Screening crystals of space group R-3c for a target mean nearest-neighbour distance

The task is to find, among 8 crystals of space group R-3c, one with a mean nearest-neighbour distance of 2.113 Å, within 0.050 Å. Candidates are calculated one after another with PBEsol in the unnamed plane-wave code. We already have the mean atomic mass for each crystal, as follows.

| candidate | mean atomic mass (u) |
|---|---|
| ZnCO3 | 25.1 |
| GaInO3 | 46.5 |
| Mn2O3 | 31.6 |
| CuAg2Sn3 | 105.9 |
| NiAu2Sn3 | 134.8 |
| AgAu2Sn3 | 143.0 |
| NiCO3 | 23.7 |
| Ag2F3 | 54.5 |

We can use a trend from earlier results for crystals of space group R-3c: those with a higher mean atomic mass mostly show a larger mean nearest-neighbour distance. Starting with AgAu2Sn3, we obtain 2.801 Å. Since the result is above the target, the next candidate should have a lower mean atomic mass. We choose Ag2F3 (54.5 u), which gives 2.272 Å. A linear estimate from the last two results places the target near a mean atomic mass of 27.9 u. The nearest remaining candidate is ZnCO3 (25.1 u), which yields 1.452 Å. From a straight line through the two most recent results, the target corresponds to a mean atomic mass of about 48.8 u. The closest remaining crystal is GaInO3 (46.5 u), with a result of 1.997 Å. After four runs, we stop the search without having found the crystal we were looking for. The rule we followed, together with the values obtained so far, places the wanted mean atomic mass between 46.5 u and 54.5 u. No candidate left on the list lies in that interval. The nearest value we obtained was 1.997 Å, for GaInO3.